**Finding the right biaxial strain in the (001) plane for the mean nearest-neighbour distance of BaSrTi2O6 (P4mm)**

You wanted to know what biaxial strain in the (001) plane brings the mean nearest-neighbour distance of BaSrTi2O6 (P4mm) to 2.0667 Å, give or take 0.0050 Å. I ran PBEsol calculations in VASP to find out. The calculations can only be run at -1.5, 0, +1.5 and +3 %.

Starting at 0 %, I obtained 2.0817 Å. So far the value had come out too high. As stretching a crystal usually moves its atoms apart, the sensible next step was −1.5 %, and that run gave 2.0560 Å. So the search ends without a match. The target, 2.0667 Å, falls between the results for the neighbouring settings −1.5 % and 0 %, and neither is within the tolerance. The closest result is 2.0560 Å, for −1.5 %. On a straight line between the two, the target would be met at about −0.9 %.